Which of 8 crystals that contain strontium has a bulk modulus of 201.7 GPa, within 5.0 GPa? I calculated the bulk modulus with rigid-ion Morse in LAMMPS, one candidate at a time. Earlier calculations already give the volume per atom of each candidate, and I have collected them in the table below.

```
candidate           structure  volume per atom (Å³)
SrCaGe2O6                Pmma                  10.9
BaSrO2                  P-3m1                  18.9
Sr2ZrTiO6                P4/m                  13.2
BaSr3Sn4O12             Im-3m                  13.6
Sr4CaO5                  I4/m                  16.3
Sr3MgO4                 Pm-3m                  15.6
BaSrZrSnO6               P4mm                  14.2
SrGeO3       cubic perovskite                  11.2
```

In earlier results for crystals that contain strontium, a larger volume per atom is mostly paired with a lower bulk modulus. I used that pattern to decide which candidate to try.

1. The search opens with BaSrZrSnO6, whose bulk modulus turns out to be 167.5 GPa.
2. Falling short of the target, I turned to a crystal with a smaller volume per atom, Sr2ZrTiO6 at 13.2 Å³. It gives 161.7 GPa.
3. That step with Sr2ZrTiO6 took me further from the target, which shows that the volume per atom is not everything. The search goes on. Since the value is too low, I chose SrGeO3, with a volume per atom of 11.2 Å³, which is smaller. The result is 201.2 GPa.

That value is what I was looking for, so the search ends with this crystal.